To find out at which biaxial strain in the (0001) plane the strain normal to the plane of Ti2PbC (P6_3/mmc) equals 1.19 % within 0.10 %, a series of PET-OMAD-S runs was made in UPET 0.3.1. Keep in mind that results exist only at -1.5, -0.75, +0.75 and +1.5 %.

The first run, at +0.75 %, gives −0.44 %. So far the result is too low. We know that a crystal that is stretched in a plane usually gets thinner across it, so the search moves to −0.75 %. That run gives 0.53 %.

Going by a straight line through the last two runs, the target should be at about −1.77 %. Running at the nearest setting, −1.5 %, gives 1.17 %. With 1.17 % at −1.5 %, the target of 1.19 % is met after three runs.